Screening sheets that contain sulfur for a target electron affinity

The question is which of 14 sheets that contain sulfur reaches an electron affinity of 5.27 eV, within 0.06 eV. Candidates are calculated one after another using r2SCAN+D3(BJ) in GPAW.

From earlier calculations, band gap for each candidate is as follows.

```
candidate            form  band gap (eV)
ZrHfTiS6     single layer          1.068
In6Te2Se3S   single layer          1.917
GeSnSe2S2        2 layers          0.454
PtSnSe2S2        2 layers          1.319
Ga3In3Se4S2      2 layers          1.706
In2S3        single layer          1.454
Nb2S5        single layer          1.085
SnS2             5 layers          1.849
ZrHfSn2S8    single layer          1.675
GaIn5Se4S2       2 layers          1.530
HfS2         single layer          1.653
HfSnS4           2 layers          0.648
Zr3Se2S4         2 layers          1.187
ZrS2             4 layers          1.346
```

The choice follows earlier results for sheets that contain sulfur: those with a larger band gap mostly have a smaller electron affinity.

First candidate: HfS2, with an electron affinity of 5.07 eV. Since the value is too low, GaIn5Se4S2 is tried next for its smaller band gap of 1.530 eV. It gives 4.49 eV. Contrary to the rule of thumb, GaIn5Se4S2 moved away from the target, so the band gap is not all that matters. The search continues. To raise the result, the next crystal has a smaller band gap: ZrHfTiS6, at 1.068 eV. Its calculation gives 5.49 eV. A straight line through the last two results puts the target at a band gap of about 1.170 eV. Of those left, Zr3Se2S4 comes nearest (1.187 eV) and gives 5.27 eV. That matches the target of 5.27 eV within the tolerance. Search done after four runs.